Let's find a crystal among 11 crystals that contain gallium whose maximum zone-centre phonon frequency without LO shift is 368 cm⁻¹, within 10 cm⁻¹. We run CP2K 2026.2 with LDA on one candidate at a time.

Each candidate's volume per atom is already known from earlier calculations, and the table collects them:

```json
[
  {"candidate": "Ga2InSbN4", "structure": "P-42m", "volume per atom (Å³)": 13.88},
  {"candidate": "AlGaInSb3", "structure": "P3m1", "volume per atom (Å³)": 29.94},
  {"candidate": "GaIn2Bi2P", "structure": "I-4m2", "volume per atom (Å³)": 30.38},
  {"candidate": "Ga2CdS4", "structure": "spinel", "volume per atom (Å³)": 19.53},
  {"candidate": "AlGaIn2O6", "structure": "P-6m2", "volume per atom (Å³)": 11.05},
  {"candidate": "AlGaCu", "structure": "Pmmm", "volume per atom (Å³)": 15.48},
  {"candidate": "GaInSbN", "structure": "Pmm2", "volume per atom (Å³)": 20.34},
  {"candidate": "GaP", "structure": "R-3m", "volume per atom (Å³)": 19.76},
  {"candidate": "GaIn3Sb4", "structure": "P-43m", "volume per atom (Å³)": 32.23},
  {"candidate": "AlGaIn2Sb4", "structure": "P-4m2", "volume per atom (Å³)": 30.79},
  {"candidate": "K2GaInSe4", "structure": "I-42m", "volume per atom (Å³)": 25.39}
]
```

For crystals that contain gallium, earlier results suggest that a larger volume per atom mostly goes with a lower maximum zone-centre phonon frequency without LO shift. That tells us which candidate to try. Starting with GaIn3Sb4, the maximum zone-centre phonon frequency without LO shift is 197 cm⁻¹. This is below the target. The next crystal is K2GaInSe4, whose volume per atom of 25.39 Å³ is smaller. It gives 257 cm⁻¹. A straight line through the two latest results crosses the target at a volume per atom of about 12.74 Å³. So we pick Ga2InSbN4, with 13.88 Å³, and get 578 cm⁻¹. Linearly, the last two results point to a volume per atom near 21.41 Å³. The closest candidate still open is GaInSbN at 20.34 Å³, which gives 552 cm⁻¹. After four runs, the picture is this. Based on our results and the rule behind the search, the wanted crystal should have a volume per atom between 20.34 Å³ and 25.39 Å³. When we check the untried candidates, not one of them has a volume per atom in that interval. So we close the search without finding it. For reference, the closest value we saw was K2GaInSe4's, 257 cm⁻¹.